Using RPBE in ABINIT, we searched for the pressure at which the lattice parameter a of TiAl (WC type) equalled 2.799 Å within 0.005 Å. Calculations were limited to the settings 0, 4, 8 and 12 GPa.

We began at 0 GPa and obtained 2.908 Å. The result so far was too high. Since pressure usually shortens the lattice parameters, the next run used 8 GPa, which gave 2.831 Å. Treating the last two results as lying on a straight line gave an estimate of about 11.3 GPa, so the next run was made at 12 GPa, yielding 2.800 Å. With the result inside the tolerance around the target of 2.799 Å, the search finished after three runs.